### Selecting one of the crystals that contain lithium by its formation energy

With PET-MAD-S 1.6 in UPET, 8 crystals that contain lithium are calculated one at a time until a formation energy within 0.0800 eV/atom of -1.0212 eV/atom is found. The candidates and their mean nearest-neighbour distance, as obtained in earlier calculations, are set out below.

```
candidate             mean nearest-neighbour distance (Å)
Li3AgAuF5 (Imm2)                                   2.0305
LiPb (WC type)                                     3.0339
Li4InGe (P-6m2)                                    2.6411
CaLiF3 (Cmcm)                                      2.1393
Li2WGeSe6 (R3)                                     2.4681
Rb2LiAu3 (P-3m1)                                   3.0493
LiAl2AgSe4 (I-4)                                   2.4512
Li2Se (antifluorite)                               2.5915
```

For crystals that contain lithium, previous results show that the formation energy is mostly higher where the mean nearest-neighbour distance is larger. The next candidate is chosen with this in mind. First to be calculated is Li2WGeSe6, with -0.5427 eV/atom. Since the value lies above the target, CaLiF3 is chosen for its smaller mean nearest-neighbour distance of 2.1393 Å. Its result is -3.6142 eV/atom. Joining the two latest results by a straight line places the target near a mean nearest-neighbour distance of 2.4169 Å. LiAl2AgSe4, with 2.4512 Å, is the nearest remaining candidate and yields -1.0068 eV/atom. The result matches the target of -1.0212 eV/atom, so this crystal is the one looked for, found after three runs.